This entry records a search for the biaxial strain in the (11-20) plane that brings the shear modulus of NaRhO2 (R-3m) to 66.89 GPa, with a tolerance of 0.50 GPa. Each run uses PBEsol in Quantum ESPRESSO 7.5. Results can only be obtained for 0, +1, +2 and +3 %.

The initial calculation, at +3 %, returns 60.50 GPa. With the first result too low at an end of the range, only one side of the settings was left to try. Setting +1 % came next and yielded 66.69 GPa. This lies within the tolerance, so the search ends here.